### Search over biaxial strain in the (0001) plane for a target in-plane stress of CaZn2P2 (P-3m1)

Wanted is the biaxial strain in the (0001) plane at which the in-plane stress of CaZn2P2 (P-3m1) comes to -4.046 GPa, give or take 0.400 GPa. The answer comes from calculations with SCAN in GPAW. The available settings are limited to -2, -1, +1 and +2 %.

The first run is at +2 % and gives 3.379 GPa. So far the value is too high. It is known that more stretching needs more tensile stress. This points to +1 % as the next setting. The result is 1.778 GPa. Joined by a straight line, the last two runs reach the target at about -2.6 %. So the next run is at -2 %, the nearest setting available. It gives -4.109 GPa. This meets the target of -4.046 GPa. The search took three runs.

The following table gives all runs in sequence.

| strain (%) | in-plane stress (GPa) |
|---|---|
| 2 | 3.379 |
| 1 | 1.778 |
| -2 | -4.109 |